**Identification of a crystal with a target band gap among crystals of space group P1**

The question to be answered is which of 10 crystals of space group P1 has a band gap of 2.6 eV, within 0.2 eV. The band gap is calculated for one candidate at a time with PBE0@PBE in GPAW 26.7.0. The geometries were taken from an earlier relaxation carried out with PBEsol.

For all candidates, the mean atomic mass is known in advance. The values are as follows.

| candidate | mean atomic mass (u) |
|---|---|
| Li4H4SeSO10 | 15 |
| Cs4H4SeS3O16 | 35 |
| Sn4P4IBr3 | 80 |
| ZrCdAu6Se4S2 | 126 |
| SiSeS | 46 |
| Zr3HfO8 | 48 |
| Y2TaNbO8 | 48 |
| MgZnCd2TeSe3 | 85 |
| Mg4SiGe2SnN8 | 31 |
| Si3SnSe4S4 | 54 |

Earlier results for crystals of space group P1 show a tendency for a higher mean atomic mass to go with a smaller band gap, and this tendency guides the search.

1. A first calculation is made for Y2TaNbO8, giving 5.4 eV.
2. The value lies above the target. A candidate with a higher mean atomic mass is therefore needed, and MgZnCd2TeSe3, with 85 u, is calculated, giving 2.7 eV.

Since the target of 2.6 eV is met within the tolerance, this crystal is taken as the answer.